The task: find one of 15 crystals of space group Cmcm whose transverse speed of sound is 2.7 km/s, within 0.1 km/s. We calculate candidates one by one with PBEsol in VASP 6.6.1.

The mean atomic mass needs no new calculation. The table shows it for each candidate.

```
candidate,mean atomic mass (u)
Ag2Se,98.2
ZrSi,59.7
BaSr2O3,60.1
HfSi2,78.2
K2AuAs,87.5
K2AgP,54.3
CuAgS,67.8
HfSi,103.3
SrPd,97.0
InBr,97.4
TaSbO5,54.7
AlWB,73.9
TiSi,38.0
VZnO3,32.9
Si3Sn,50.7
```

Earlier data on crystals of space group Cmcm show a trend. Those with a higher mean atomic mass mostly have a lower transverse speed of sound. We let this trend guide the search. CuAgS goes first. It gives 1.6 km/s. Too low. Si3Sn has a lower mean atomic mass, 50.7 u. Its result is 3.6 km/s. We draw a straight line through the last two points. It predicts the target near a mean atomic mass of 58.4 u. The closest remaining candidate is ZrSi (59.7 u). Its result is 4.1 km/s. Against expectation, ZrSi takes us further from the target. Other factors besides the mean atomic mass matter. We keep searching. We need a lower value, so we move to a higher mean atomic mass. BaSr2O3 has 60.1 u and gives 2.7 km/s. That matches the target of 2.7 km/s, and we stop here after four runs.